For HfO2 (rutile), the question is which biaxial strain in the (001) plane gives a band gap of 3.998 eV within 0.010 eV. It is answered with PBE calculations, run in VASP 6.6.1. For this question the available settings are -3, -1.5, 0, +1.5 and +3 %. No other values can be computed.

A first run is made at 0 %. It gives 3.895 eV. With the result too low and only one point so far, a second run at -3 % is needed. It yields 4.034 eV. The target lies between the results at -3 % and 0 %, so the next run is at -1.5 %, between them. It gives 4.005 eV. Since this falls within the tolerance, the search is complete after three runs.